At which biaxial strain in the (001) plane does the minimum direct gap of BaCdAs2O7 (P-1) come to 2.591 eV, within 0.007 eV? I used PBEsol calculations in SIESTA 5.4.2 to find out. I can only run the calculation at the following settings: -1.5, 0, +1.5 and +3 %.

My first run was at 0 %, and the result is 2.635 eV.

Since the result is too high and one run cannot show the direction, I ran a second calculation at +3 %. The result is 2.531 eV.

The linear estimate from the last two runs is about +1.3 %. I used +1.5 %, the nearest setting available, and it gives 2.589 eV.

That result lies close enough to the target of 2.591 eV, and the search stops after three runs.

For reference, I give every run in the table below, in the order of calculation.

| strain (%) | minimum direct gap (eV) |
|---|---|
| 0 | 2.635 |
| 3 | 2.531 |
| 1.5 | 2.589 |